For Sr2SiCO6 (R32), we look for the biaxial strain in the (0001) plane that gives a band gap of 3.20 eV, to within 0.01 eV. Each run is an AM05 calculation in ABINIT. The crystal structures used here had been relaxed beforehand with PBE. We can carry out runs at 0, +1, +2 and +3 % and at no other settings.

The first run, at 0 %, gives 3.35 eV.

Starting at an end of the range gave a value that was too high. That leaves a single direction to search in, and the next choice is +1 %. It yields 3.31 eV.

The last two points, joined by a straight line, reach the target at about +3.7 %. At +3 %, the nearest setting, the result is 3.20 eV.

This is within the tolerance, and the search ends here after three runs.